Here are 11 crystals that contain silicon. We want one whose effective hole mass comes to 0.401 mₑ, within 0.060 mₑ. Candidates are calculated one after another with r2SCAN in VASP. The band gap of every candidate is known from previous calculations. Here they are.

| candidate | structure | band gap (eV) |
|---|---|---|
| SiGeO4 | I4_1md | 3.93 |
| ZrSiO4 | Pmn2_1 | 3.07 |
| Hf3Si3N8 | P31c | 2.79 |
| Si15Ge | Amm2 | 0.76 |
| SrAu2SiS4 | I222 | 1.35 |
| HfSi3O8 | P2/m | 2.35 |
| ZnAg2SiTe4 | I-4 | 1.06 |
| ZrSi2GeO8 | C2/m | 3.61 |
| Li2TiSiO5 | P4/nmm | 3.85 |
| SiSn | zinc blende | 0.77 |
| Cd2SiGeO6 | P2_1/c | 2.61 |

Earlier results for crystals that contain silicon show a pattern. Those with a larger band gap mostly have a larger effective hole mass. That helps steer the search. The search opens with ZrSi2GeO8. Its effective hole mass is 1.507 mₑ. The result is too high. The next pick is ZnAg2SiTe4, with a smaller band gap of 1.06 eV. It returns 0.237 mₑ. Drawing a straight line through the last two results suggests a band gap of about 1.39 eV. Next is SrAu2SiS4, which comes nearest with 1.35 eV. It returns 0.529 mₑ. What the search needed was a crystal with a band gap between 1.06 eV and 1.35 eV. Both the results so far and the rule guiding the search point to that range. Among the candidates not yet tried, none lies inside it. SrAu2SiS4 came nearest, with 0.529 mₑ.